The goal is an electron affinity of 4.002 eV, within 0.040 eV, found among 9 films that contain phosphorus. The electron affinity of each candidate is calculated in turn with PBE in CP2K. The crystal structures were relaxed beforehand with PBEsol. From earlier calculations, we already know the band gap of every candidate. The table lists them.

| candidate | crystal structure | film | band gap (eV) |
|---|---|---|---|
| AlGaPN(11-20) | P3m1 | 5.3 Å | 1.08 |
| Al5P3N2(110) | – | 10 Å, N at the surface | 0.22 |
| GaAlP2(110) | I-42d | 9.6 Å | 0.99 |
| Al2AsP(11-20) | R3m | 11.8 Å | 1.11 |
| AlInAsP(11-20) | R3m | 6.1 Å | 0.54 |
| AlIn2SbP2(100) | Imm2 | 10.5 Å | 0.70 |
| Al4GaSb2P3(11-20) | R3m | 4.1 Å | 1.74 |
| Al5As3P2(010) | Cm | 7.9 Å | 1.24 |
| Al3In2AsP4(100) | Imm2 | 6.0 Å | 0.52 |

We can use a trend seen before in films that contain phosphorus: a larger band gap mostly comes with a smaller electron affinity. It points to the next candidate.

We start with Al3In2AsP4(100) and get 5.021 eV. The last result sits above the target. Next comes Al4GaSb2P3(11-20), with its larger band gap of 1.74 eV, and it gives 3.888 eV. Since the result is too low, we turn to Al5As3P2(010), which has a smaller band gap (1.24 eV). It gives 4.222 eV. After three runs, nothing fits. Judging from the results and the search rule, the band gap we need should lie between 1.24 eV and 1.74 eV, and no candidate left to try has a value there. Nearest was Al4GaSb2P3(11-20), with 3.888 eV.